At which biaxial strain in the (001) plane does the density of MnF2 (rutile) reach 3.661 g/cm³ within 0.010 g/cm³? Determined by calculations with MACE-MPA-0 in MACE. Only the settings 0, +1.2, +2.4 and +3.6 % are available for runs.

At 0 %: 3.690 g/cm³. The result is too high, and stretching a crystal usually lowers its density. The search therefore continues with +1.2 %, giving 3.637 g/cm³. The target 3.661 g/cm³ lies between the results for 0 % and +1.2 %, yet both miss the tolerance. The nearest is +1.2 %, at 3.637 g/cm³. Interpolating linearly gives roughly +0.7 %.